## Search over biaxial strain in the (001) plane for the band gap of Na12CuAgAu2O8 (Amm2)

At which biaxial strain in the (001) plane does Na12CuAgAu2O8 (Amm2) have a band gap of 2.96 eV? Tolerance 0.01 eV. Runs use HSEsol in the unnamed plane-wave code. Relaxation was done separately, with PBE. Settings are limited to -3, -2, -1 and 0 %. Other values cannot be run.

Run 1, at -2 %, gives 2.99 eV. Over the target. A second setting is needed, -1 %. Result is 2.96 eV. The result is within the tolerance. The search is finished after two runs.